The question was at which biaxial strain in the (010) plane the mean nearest-neighbour distance of PdSeS (Pca2_1) would come to 2.314 Å, with a tolerance of 0.001 Å. Calculations with rev-vdW-DF2 in VASP were used to answer it. Runs were limited to -1.5, 0, +1.5 and +3 %, and the answer was sought among these settings only.

The first run, at -1.5 %, gave 2.293 Å. Because stretching a crystal usually moves its atoms apart, a value that was too low pointed towards 0 %. The run at 0 % gave 2.301 Å. A straight line through the last two runs reached the target at about +2.4 %. The nearest available setting was +3 %, which gave 2.316 Å. Because the runs at 0 % and +3 % lay on either side of the target, the calculation was repeated at +1.5 %, between them, giving 2.310 Å. The search ended without a match. Between +1.5 % and +3 %, which are neighbours among the available settings, the result crossed 2.314 Å, yet neither value was close enough. Of the two, +3 % was closer with 2.316 Å. Interpolating linearly gave an estimate of about +2.5 %.

Each run described above appears in the table that follows, in the order in which it was carried out.

```
strain (%)	mean nearest-neighbour distance (Å)
-1.5	2.293
0	2.301
3	2.316
1.5	2.310
```